Suppose we need an elastic constant C33 of 95 GPa, within 1 GPa, and have 10 crystals that contain mercury to choose from. Using Stillinger-Weber in LAMMPS, we calculate the elastic constant C33 of one candidate after another. Here is the volume per atom of each candidate, as found in earlier calculations.

| candidate | volume per atom (Å³) |
|---|---|
| Cd2Hg2TeSe3 (P3m1) | 29.307 |
| Hg5Se4S (R3m) | 27.496 |
| Cd2Hg5S7 (R3m) | 25.050 |
| Cd4HgS5 (I-4) | 24.893 |
| ZnHg5Te6 (P31m) | 32.760 |
| Cd3Hg2SeS4 (I-4m2) | 25.532 |
| Hg4TeS3 (P-4m2) | 26.993 |
| Cd4HgTe4Se (R3m) | 32.596 |
| Zn2Cd2HgS5 (R3m) | 22.722 |
| Cd2Hg3Te2Se3 (R3m) | 30.241 |

In earlier results for crystals that contain mercury, the elastic constant C33 mostly falls as the volume per atom rises, so a larger volume per atom points to a lower elastic constant C33. This guides our choice.

1. Starting with Cd2Hg2TeSe3, we get an elastic constant C33 of 85 GPa.
2. The result is below the target, so we move to a smaller volume per atom. The crystal Hg5Se4S, at 27.496 Å³, gives 86 GPa.
3. This lies below the target. A crystal with a smaller volume per atom comes next, namely Cd3Hg2SeS4 (25.532 Å³), and the result is 96 GPa.

That is close enough to the target of 95 GPa, so this crystal is the answer.